# Searching films that contain carbon for a given work function

Which of these 9 films that contain carbon has a work function of 4.25 eV, within 0.04 eV? We'll check them one by one, using PBE in GPAW 26.7.0. First, the mean nearest-neighbour distance of each candidate. These come from earlier calculations.

| candidate | crystal structure | film | mean nearest-neighbour distance (Å) |
|---|---|---|---|
| Ta2VC3(001) | Immm | 4.7 Å | 2.143 |
| TaNb2C3(001) | I4/mmm | 13.5 Å | 2.179 |
| Mo2C(11-20) | P-3m1 | 7.7 Å | 2.069 |
| ZrHf2C3(10-10) | P-3m1 | 11.4 Å | 2.226 |
| HfTiSiC(010) | Pmc2_1 | 14.4 Å | 2.252 |
| TaNbC2(11-20) | P-6m2 | 7.6 Å | 2.143 |
| HfTa2C3(10-10) | P-3m1 | 5.5 Å | 2.048 |
| BaHfCCl(11-20) | R3m | 5.4 Å | 2.355 |
| MoSiC2(11-20) | R3m | 6.2 Å | 1.885 |

For films that contain carbon, a larger mean nearest-neighbour distance mostly goes with a smaller work function. That is what earlier results show. So it guides our choice.

Let's begin with MoSiC2(11-20). We get 4.56 eV.

That's above the target. We go for a larger mean nearest-neighbour distance: HfTa2C3(10-10), with 2.048 Å. Result: 4.53 eV.

The value is too high, so we move to a larger mean nearest-neighbour distance. We take Mo2C(11-20) (2.069 Å) and get 4.01 eV.

Here is where the search stands after three runs. Going by the results and the rule that guided us, the crystal we want should have a mean nearest-neighbour distance between 2.048 Å and 2.069 Å. No candidate left to try sits in that window. The closest result was for Mo2C(11-20), with 4.01 eV.